**Picking a crystal by its density: a look at crystals that contain platinum**

We are looking for a crystal with a density of 15.2 g/cm³, within 0.2 g/cm³, among 9 crystals that contain platinum. The density of each candidate is calculated with PET-OMat-S in UPET, one by one. What we already know is the mean atomic mass of each crystal:

```json
[
  {"candidate": "Pd3PtGe4", "structure": "Pm", "mean atomic mass (u)": 100.6},
  {"candidate": "AuPt", "structure": "R-3m", "mean atomic mass (u)": 196.0},
  {"candidate": "Al2GaPt2", "structure": "P3m1", "mean atomic mass (u)": 102.8},
  {"candidate": "MnPt", "structure": "P4/mmm", "mean atomic mass (u)": 125.0},
  {"candidate": "Al2Ni2PtRu", "structure": "P4mm", "mean atomic mass (u)": 77.9},
  {"candidate": "Ni2Pd3PtSi3", "structure": "Amm2", "mean atomic mass (u)": 79.6},
  {"candidate": "PtRu2", "structure": "Immm", "mean atomic mass (u)": 132.4},
  {"candidate": "Mn3PtN", "structure": "P-4m2", "mean atomic mass (u)": 74.8},
  {"candidate": "MnAgPtGe", "structure": "F-43m", "mean atomic mass (u)": 107.6}
]
```

Previous results give us a rule of thumb for crystals that contain platinum. When their mean atomic mass is higher, their density is mostly higher too, and this guides the choice.

Al2Ni2PtRu goes first, and its density comes out at 10.0 g/cm³.

The result is below the target, so we turn to a crystal with a higher mean atomic mass, namely PtRu2 (132.4 u), which gives 15.3 g/cm³.

That matches the target of 15.2 g/cm³, so this crystal is the one the search was after.